### Finding the biaxial strain in its plane that gives BiSbTe2Se (single layer) a set band gap

We want the biaxial strain in its plane at which the band gap of BiSbTe2Se (single layer) reaches 0.61 eV, within 0.01 eV. SCAN calculations in VASP answer this. PBE provides the relaxed structures. The calculations here start from them. We restrict the search to the settings we can compute, which are -1, 0, +1 and +2 %.

We start at 0 %. The result is 0.79 eV. The value is too high. One run does not show which way to go, so we try +2 %. It gives 0.61 eV. That is close enough to 0.61 eV, and we stop here after two runs.